The question here is which pressure brings the band gap of Li2La2Ti3O10 (I4/mmm) to 1.938 eV within 0.020 eV. It is answered with PBEsol calculations in VASP. At settings other than 0, 4, 8, 12 and 16 GPa, no runs could be done.

The first run, at 0 GPa, gives 2.089 eV. With the first run at the limit of the range and its value too high, only the settings on the far side were left to try. 8 GPa came next and gave 1.937 eV. This is within the tolerance, so the search ended after two runs.